## The minimum direct gap of crystals of space group Cm: picking a crystal that meets a target

We are looking for a minimum direct gap of 1.12 eV, within 0.03 eV, among 9 crystals of space group Cm. The minimum direct gap is calculated for one crystal at a time, with PBE+rVV10L in VASP 6.6.1. A relaxation with PBE+D3(BJ) provided the crystal structures for these calculations. For every candidate the mean atomic mass is already known. Here it is:

```json
[
  {"candidate": "WMo2S6", "mean atomic mass (u)": 63.12},
  {"candidate": "VInN2Cl2", "mean atomic mass (u)": 44.11},
  {"candidate": "WMoSe2S2", "mean atomic mass (u)": 83.64},
  {"candidate": "GaInSe2", "mean atomic mass (u)": 85.62},
  {"candidate": "Sc2Bi2Te3Se3", "mean atomic mass (u)": 112.76},
  {"candidate": "BiSbS3", "mean atomic mass (u)": 85.38},
  {"candidate": "YBi2SbS6", "mean atomic mass (u)": 82.10},
  {"candidate": "Hf2Se3S", "mean atomic mass (u)": 104.33},
  {"candidate": "SnSeS", "mean atomic mass (u)": 76.58}
]
```

To choose the next candidate, we use a trend from earlier results for crystals of space group Cm: where the mean atomic mass is higher, the minimum direct gap is mostly smaller.

1. Starting with WMoSe2S2, we get 1.06 eV.
2. Being below the target, the result points to a lower mean atomic mass. For YBi2SbS6 (mean atomic mass 82.10 u), the calculation gave 1.12 eV.

That matches the target of 1.12 eV, so the search ends with this crystal.